The question is which biaxial strain in the (100) plane brings the mean nearest-neighbour distance of Al3GaSb3As (Cm) to 2.578 Å, within 0.002 Å. Calculations with PET-OMAD-S in UPET answer it. The set of possible settings is limited to -2, -1, 0, +1 and +2 %.

Run one is at −1 %. It gives 2.553 Å.

So far the result is too low. Since stretching a crystal usually moves its atoms apart, the next setting is 0 %. It gave 2.565 Å.

Fitting a straight line to the last two points puts the target at about +1.1 %. The run at +1 %, the nearest option, gives 2.577 Å.

This is within the tolerance. The search ends.